# Searching over biaxial strain in the (100) plane for a target density in SiGe9 (Imm2)

At which biaxial strain in the (100) plane does the density of SiGe9 (Imm2) come to 5.123 g/cm³, within 0.008 g/cm³? I answered this with Tersoff calculations in LAMMPS. The available settings are -1.5, -1, -0.5 and 0 %. No runs are possible between or beyond these values.

I started at 0 %, which gave 5.066 g/cm³. The value so far is too low. Since stretching a crystal usually lowers its density, I moved to -1 %, which gave 5.145 g/cm³.

Following a straight line through the last two runs leads to about -0.72 %. The nearest available setting, -0.5 %, gave 5.105 g/cm³. This search ended without a match. -1 % and -0.5 % are next to each other among the available settings, and their results enclose 5.123 g/cm³, yet both fall outside the tolerance. I record -0.5 % as the closest, with 5.105 g/cm³. Interpolating linearly between them puts the target at about -0.73 %.